Among 10 crystals of three elements, one is sought whose bulk modulus equals 170.93 GPa to within 3.00 GPa. Candidates are calculated in turn with vdW-DF-cx, using VASP.

The table below gives, for each candidate, the mean nearest-neighbour distance obtained in earlier calculations.

| candidate | mean nearest-neighbour distance (Å) |
|---|---|
| ZrGeO3 (cubic perovskite) | 2.220 |
| BaNbO3 (cubic perovskite) | 2.224 |
| GeSnO3 (cubic perovskite) | 2.175 |
| HfGeO3 (cubic perovskite) | 2.200 |
| AlGaNi2 (Heusler) | 2.488 |
| ScZn2Au (Heusler) | 2.744 |
| LaNbO3 (cubic perovskite) | 2.197 |
| LiZn2Au (Heusler) | 2.665 |
| Zn2AgAu (Heusler) | 2.711 |
| TiGeO3 (cubic perovskite) | 2.084 |

Earlier results for crystals of three elements show that those with a larger mean nearest-neighbour distance mostly have a lower bulk modulus. This guides the choice of candidates.

LaNbO3 is calculated first and gives 199.26 GPa.

The value lies above the target. The search therefore turns to BaNbO3, whose mean nearest-neighbour distance of 2.224 Å is larger, and obtains 183.48 GPa.

A larger mean nearest-neighbour distance is called for, as the last value was too high. For AlGaNi2, with a mean nearest-neighbour distance of 2.488 Å, the calculation gives 170.29 GPa.

The search thus ends with this crystal, whose value matches the target of 170.93 GPa within the tolerance.